Using Quantum ESPRESSO with PBE+D3(BJ), 8 crystals with the zinc-blende structure are screened one at a time for a minimum direct gap of 0.61 eV, within 0.10 eV. Prior to the calculations, each structure was relaxed with PBE. Listed below is the mean atomic mass of each candidate, known in advance.

| candidate | mean atomic mass (u) |
|---|---|
| AlN | 20.5 |
| SiC | 20.0 |
| GaN | 41.9 |
| AgCl | 71.7 |
| AgBr | 93.9 |
| CdTe | 120.0 |
| ZnS | 48.7 |
| AgI | 117.4 |

For crystals with the zinc-blende structure, earlier results link a higher mean atomic mass to a smaller minimum direct gap in most cases. The choice of candidates follows that trend.

The first candidate is AlN, and its minimum direct gap comes out as 4.01 eV. Too high. Moving to a higher mean atomic mass, the next candidate is AgI (117.4 u), which gives 1.34 eV. That is too high, so a crystal with a higher mean atomic mass is next: CdTe, with a mean atomic mass of 120.0 u. It gives 0.58 eV. Since this crystal fits, the search stops after three runs.